For GaCuO2 (P6_3/mmc), a band gap of 1.215 eV is wanted, within 0.007 eV. The biaxial strain in the (0001) plane that gives it is found from r2SCAN calculations in the unnamed code. Runs are possible only at -1, 0, +1 and +2 %.

At 0 %, a first value of 1.314 eV is obtained. This is too high. From one run, the direction is not known. So a second run is made at -1 %. It gives 1.355 eV. The target is placed at about +2.4 % by a straight line through the last two runs. The run at +2 %, the nearest setting, gives 1.213 eV. With this, the tolerance is met after three runs. No further runs are made.